## Screening crystals of space group P-3m1 that contain arsenic for a specified minimum direct gap

Sought: one of 11 crystals of space group P-3m1 that contain arsenic with a minimum direct gap of 2.290 eV, within 0.070 eV. Candidates are calculated one at a time with HSE06@PBE in GPAW. All calculations used structures relaxed earlier with r2SCAN.

The mean atomic mass of each candidate is already known:

| candidate | mean atomic mass (u) |
|---|---|
| MgBe2As2 | 38.4 |
| BaCd2As2 | 102.4 |
| SrMg2As2 | 57.2 |
| CaMg2As2 | 47.7 |
| As2O3 | 39.6 |
| Ca2AsF | 43.5 |
| CaZn2As2 | 64.1 |
| SrCd2As2 | 92.5 |
| SrZn2As2 | 73.6 |
| CaCd2As2 | 82.9 |
| CaBe2As2 | 41.6 |

Earlier results for crystals of space group P-3m1 that contain arsenic show that a higher mean atomic mass mostly goes with a smaller minimum direct gap. This guides the choice of candidates.

The first candidate is MgBe2As2, with a minimum direct gap of 3.145 eV.

This is too high, so the next candidate has a higher mean atomic mass: SrMg2As2, with 57.2 u. It gives 2.287 eV.

This meets the target within the tolerance, so the search ends here with this crystal.